Target: a mean nearest-neighbour distance of 2.8263 Å ± 0.0010 Å for Nb (bcc). Parameter varied: biaxial strain in the (001) plane. Method: PBEsol, GPAW. Calculations can be carried out at the following settings only: -1.5, -0.75, 0, +0.75 and +1.5 %.

The first run is made at 0 % and gives 2.8314 Å. At this stage the result is too high, and stretching a crystal usually moves its atoms apart. Setting −0.75 % is therefore run next. It gives 2.8257 Å.

That lies within the tolerance, and no further runs are needed. Exactly 2.8263 Å would, by interpolation, correspond to about −0.671 %.